### Finding the pressure that gives ScAlO3 (I4/mcm) its desired mean nearest-neighbour distance

At which pressure does the mean nearest-neighbour distance of ScAlO3 (I4/mcm) reach 1.8906 Å, within 0.0030 Å? Calculations with rigid-ion Morse in LAMMPS are used to answer this question. Calculations are available only at the following settings: 0, 4, 8 and 16 GPa.

At 0 GPa, the starting point, the calculation returns 1.9177 Å. It is well established that pressure usually brings the atoms closer together. As the current result was too high, the setting 4 GPa was the sensible next choice, and it returned 1.9073 Å. On a linear estimate from the last two runs, the target lies near 10.4 GPa. The nearest setting on offer is 8 GPa, with a result of 1.8980 Å. Since the value is approaching the target but has not reached it, the following run is at 16 GPa. It returns 1.8816 Å. None of the available settings reproduces 1.8906 Å within the tolerance. The two adjacent settings 8 GPa and 16 GPa give results on either side of it. The closest is 8 GPa, at 1.8980 Å, while a straight line drawn between the two results crosses the target at approximately 11.6 GPa.